To locate the biaxial strain in the (010) plane that brings the in-plane stress of VCu3Se2S2 (Cmm2) to 0.89 GPa (tolerance 0.20 GPa), we carried out a series of PBE calculations with SIESTA 5.4.2. Calculations are available only at the following settings: -2.4, -1.2, +1.2 and +2.4 %.

The first run, at +2.4 %, gives 1.55 GPa. Because more stretching needs more tensile stress, a value that is too high indicates on which side the target lies. The next run was therefore made at +1.2 % and yielded 0.82 GPa. This lies within the tolerance of the target value, and the search therefore stops here.